Finding the biaxial strain in the (0001) plane at which Al4C3 (R-3m) reaches a target mean nearest-neighbour distance

The question here is the biaxial strain in the (0001) plane at which the mean nearest-neighbour distance of Al4C3 (R-3m) comes to 1.971 Å, within 0.001 Å. It is answered by calculations with PBE in VASP. Calculations can be done at -0.5, 0, +0.5 and +1 % and at no other setting.

The search begins at 0 %, with a result of 1.974 Å.

It is known that stretching a crystal usually moves its atoms apart. With the current value too high, the search continues at −0.5 %, which yields 1.971 Å. This is within the tolerance, and the search ends.